To find a band gap of 2.0 eV, within 0.1 eV, among 12 crystals that contain magnesium, I ran PBEsol+D3(BJ) calculations in Quantum ESPRESSO 7.5 for one candidate after another. Before these calculations, the structures were relaxed with a different method, r2SCAN.

Below, the candidates are listed with their mean atomic mass, known in advance.

| candidate | structure | mean atomic mass (u) |
|---|---|---|
| Mg2ZnCdO4 | Pmm2 | 36 |
| Mg2ZnCdO4 | R-3m | 36 |
| Mg2Zn2CdS5 | I-4m2 | 45 |
| MgZn5Se6 | Pmm2 | 69 |
| MgIn4CdSe8 | F-43m | 88 |
| MgHgTe2 | Fd-3m | 120 |
| MgHgTe2 | P4/mmm | 120 |
| Mg3ZnSe4 | P-43m | 57 |
| CsMgF3 | cubic perovskite | 43 |
| MgIn4CdTe8 | F-43m | 115 |
| MgZn5Te6 | Pmm2 | 93 |
| MgSnAs2 | I-42d | 73 |

Among crystals that contain magnesium, a higher mean atomic mass has generally gone together with a smaller band gap in earlier results. The selection here is guided accordingly.

The first candidate is MgIn4CdSe8, with a calculated band gap of 0.4 eV. That is too low, so the next candidate should have a lower mean atomic mass: MgZn5Se6, at 69 u. It gave 1.3 eV. Draw a straight line through the last two points. It reaches the target at a mean atomic mass of roughly 54 u. Mg3ZnSe4, at 57 u, is the closest match left. It gives 2.0 eV. The result agrees with 2.0 eV, which identifies this crystal as the one sought.